# The biaxial strain in its plane required for a chosen maximum zone-centre phonon frequency without LO shift in MoS2 (single layer)

Target: a maximum zone-centre phonon frequency without LO shift of 452.8 cm⁻¹ for MoS2 (single layer), give or take 1.0 cm⁻¹. The setting to find is the biaxial strain in its plane. Calculations are done with PBEsol in SIESTA. The available settings are 0, +1, +2 and +4 %. There are no runs at any other setting.

First run, at 0 %: 473.6 cm⁻¹. We started at one end of the settings and landed too high. So the search continues on the only side left, with +1 %, giving 469.5 cm⁻¹. Draw a straight line through the last two points: it hits the target near +5.1 %. We take +4 %, the closest setting, and get 452.5 cm⁻¹. That meets the target of 452.8 cm⁻¹ within the tolerance, which ends the search.

The table lists every run described above, in the order in which they were made.

```
strain (%)  max. phonon at Γ, no LO shift (cm⁻¹)
0                                          473.6
1                                          469.5
4                                          452.5
```